### Finding the biaxial strain in the (001) plane at which Mg3Zn4Se4S3 (Imm2) attains a chosen volume per atom

At what biaxial strain in the (001) plane does Mg3Zn4Se4S3 (Imm2) reach a volume per atom of 22.22 Å³, within 0.04 Å³? I addressed this with a series of PBEsol calculations in VASP 6.6.1. Calculations can be carried out only at the following settings: -4.5, -3, -1.5 and 0 %.

The initial calculation at -3 % resulted in 21.93 Å³.

The value obtained so far was too low. Since stretching a crystal usually gives it more volume, I chose 0 % as the next setting, which gave 22.47 Å³.

A linear estimate from the last two runs places the target near -1.4 %. I therefore ran at -1.5 %, the closest setting available, and obtained 22.21 Å³.

The result agrees with the target within the tolerance, and the search was complete after three runs.